### Finding the shear strain between [001] and [110] that gives Tl (fcc) a chosen mean nearest-neighbour distance

The question now is at which shear strain between [001] and [110] the mean nearest-neighbour distance of Tl (fcc) reaches 3.37 Å, to within 0.01 Å. I answer it with LDA calculations in SIESTA 5.4.2. Keep in mind that the only settings I am able to compute are 0, +1.5, +3 and +4.5 %.

My first calculation is at 0 %. It gives 3.39 Å.

My first run used a setting at one end of the range, and the value came out too high. That leaves settings on one side only, so I try +3 % next, which gives 3.35 Å.

From a straight line through the two latest points I estimate about +1.5 %. So I run at +1.5 %, the nearest setting available, and find 3.37 Å.

That is within the tolerance, so I stop here.